The task is to identify which of 15 crystals of space group P4/mmm has a density within 0.3 g/cm³ of 10.1 g/cm³, calculating the density with LAK in VASP for one candidate at a time. Known values of mean atomic mass for all candidates:

\begin{tabular}{lr}
\hline
candidate & mean atomic mass (u) \\
\hline
ZrTiN2 & 41.78 \\
BaZr2PbO6 & 62.30 \\
Sr2NbAlO6 & 39.11 \\
NiIrSi4 & 60.54 \\
NiRuSi4 & 45.35 \\
TiVCN & 31.21 \\
Fe3Co2Pt & 80.08 \\
La2AlBiO6 & 60.98 \\
TiAl2Ag & 52.43 \\
Re3W & 185.62 \\
ZrSnPb2O6 & 72.03 \\
ScGaN2 & 35.67 \\
Al2NiRu & 53.43 \\
SrCa2SbN & 60.71 \\
NbPtMo2 & 119.97 \\
\hline
\end{tabular}

Earlier results show a trend for crystals of space group P4/mmm. Those whose mean atomic mass is higher mostly have a higher density, and this guides the selection.

1. First, Re3W is calculated. Its density is 20.1 g/cm³.
2. Too high. Next is Fe3Co2Pt, whose mean atomic mass is lower at 80.08 u. Result: 10.3 g/cm³.

This value matches the target of 10.1 g/cm³ within the tolerance, so the search ends with this crystal.